Calculations with SCAN in GPAW 26.7.0 were performed for one candidate at a time, in order to identify among 13 crystals that contain selenium one whose minimum direct gap is 2.6 eV, within 0.1 eV. The structures used had been relaxed beforehand with PBE.

For all candidates, the mean atomic mass is known in advance, as listed below.

| candidate | mean atomic mass (u) |
|---|---|
| MgZn3Se2S2 (P3m1) | 55.3 |
| Rb2Na2Se3S3 (Cm) | 55.0 |
| MgCdSeS (P3m1) | 61.9 |
| Mg2PbSe3 (P-3m1) | 82.1 |
| Be3CdSe2S2 (P3m1) | 45.2 |
| MgCdSe2 (R3m) | 73.7 |
| Pb2SeS (R3m) | 131.4 |
| Cd2TeSe (R3m) | 107.8 |
| Zr3HfSe8 (P-4m2) | 90.3 |
| Cd3HgSeS3 (P3m1) | 89.1 |
| ZnCdTeSe (P3m1) | 96.1 |
| Be3HgSeS3 (P3m1) | 50.3 |
| MgHgSe2 (P6_3mc) | 95.7 |

For crystals that contain selenium, earlier results indicate that the minimum direct gap is mostly smaller where the mean atomic mass is higher. This was taken into account when the candidates were chosen.

A value of 1.3 eV was obtained for the first candidate, Pb2SeS.

Too low a result led to the choice of a crystal with a lower mean atomic mass, namely Mg2PbSe3 (82.1 u), which yielded 1.7 eV.

A crystal with a lower mean atomic mass was needed after this low value, and Be3HgSeS3, at 50.3 u, was calculated, giving 1.5 eV.

The result for Be3HgSeS3 moved away from the target, contrary to the rule of thumb, so the mean atomic mass does not alone determine the outcome. The search was continued. As the value fell short of the target, Be3CdSe2S2, whose mean atomic mass is lower at 45.2 u, was calculated next and gave 2.7 eV.

The result matches the target of 2.6 eV, and the search among the crystals was ended.